The search looks among 13 crystals of space group P-3m1 that contain sulfur for one with a maximum zone-centre phonon frequency without LO shift of 230.42 cm⁻¹, within 9.00 cm⁻¹. Candidates are calculated one by one with PBE in VASP.

The mean atomic mass is already known for each candidate:

```
candidate  mean atomic mass (u)
BaNa2S2                    49.5
Mg2ZnS3                    35.0
Pb3Se2S                   135.3
Hg3SeS2                   124.1
AlInCu2S4                  49.6
Mg2PbSe2S                  74.3
CdPb2S3                   103.8
MgCd2Se2S                  73.2
Sc2GaInS6                  46.7
La2TeS2                    93.9
Ge2PbS3                    74.8
Zr2HfS6                    61.5
MgSn2Se2S                  75.3
```

For crystals of space group P-3m1 that contain sulfur, earlier results link the mean atomic mass to the maximum zone-centre phonon frequency without LO shift: where the mean atomic mass is higher, the maximum zone-centre phonon frequency without LO shift is mostly lower. The choice of candidates follows this.

The search starts with Mg2PbSe2S, which gives 298.59 cm⁻¹. This is too high, so a crystal with a higher mean atomic mass is next: CdPb2S3, at 103.8 u. It gives 234.16 cm⁻¹. This crystal satisfies the target, and no further candidates are needed.